Which of the films that contain sulfur has the electron affinity we want?

There are 17 films that contain sulfur to choose from, and the target is an electron affinity of 3.46 eV, within 0.08 eV. Each candidate gets its own WC calculation in SIESTA. These values rest on structures that had already been relaxed with a different method, PBEsol.

As a starting point, here is the band gap of each candidate from earlier calculations.

| candidate | crystal structure | film | band gap (eV) |
|---|---|---|---|
| TiCu4S4(001) | I-42m | 15.7 Å | 0.973 |
| ZnBe3Se2S2(11-20) | R3m | 3.6 Å | 3.776 |
| ZnCd3Se3S(010) | Cm | 6.2 Å | 2.123 |
| KBiS2(11-20) | – | 10 Å, K at the surface | 1.174 |
| Pb2SeS(11-20) | R-3m | 8.5 Å | 1.146 |
| Rb2K3Bi5S10(11-20) | – | 10 Å, Rb at the surface | 1.202 |
| MgCdSeS(11-20) | R3m | 8.3 Å | 2.367 |
| Mg2Zn3S5(11-20) | R3m | 5.8 Å | 3.100 |
| Na2SO4(001) | Fddd | 9.3 Å | 5.020 |
| CdSbS2Br(010) | C2/m | 5.9 Å | 1.004 |
| ZrHgS3(11-20) | R-3c | 13.2 Å | 0.941 |
| HgS(110) | zinc blende | 10.4 Å | 0.774 |
| Ga4Se5S(010) | – | 12 Å, S at the surface | 1.308 |
| AgAuS(100) | Cmcm | 6.7 Å | 1.068 |
| Hg5SeS4(100) | I-4m2 | 4.2 Å | 1.532 |
| PbS(001) | rock salt | 8.9 Å | 0.900 |
| PdSeS(100) | Pca2_1 | 5.8 Å | 0.720 |

A useful pattern holds for films that contain sulfur in earlier results: a larger band gap mostly comes with a smaller electron affinity.

1. A calculation for KBiS2(11-20) opens the search and yields 3.05 eV.
2. Below the target, then. Next in line is PdSeS(100), chosen for its smaller band gap of 0.720 eV, and it gives 4.73 eV.
3. By a linear estimate from the last two results, the target lies near a band gap of 1.063 eV. The closest remaining candidate is AgAuS(100), at 1.068 eV, which yields 4.11 eV.
4. Since the value is above the target, Pb2SeS(11-20) follows, its band gap of 1.146 eV being larger. It returns 3.39 eV.

This crystal fits, and the search ends here.